In this exercise we ask at which biaxial strain in the (001) plane the strain normal to the plane of Ga2Fe3Co3C (P4mm) reaches 1.50 %, within 0.10 %. We answer the question with PBE calculations in VASP. For this task, the runs have been set up at -1, -0.5, +0.5 and +1 % and at no other settings.

At +0.5 %, where we start, the calculation gives -0.71 %. Our current result is too low, and we know that a crystal that is stretched in a plane usually gets thinner across it. This tells us which side of the range to search, and the next run, with -0.5 %, gives 0.75 %. The linear estimate based on the last two runs is about -1.01 %. Since -1 % is the nearest setting we have, we run there and find 1.45 %. That is close enough to the target of 1.50 %, and the search stops after three runs.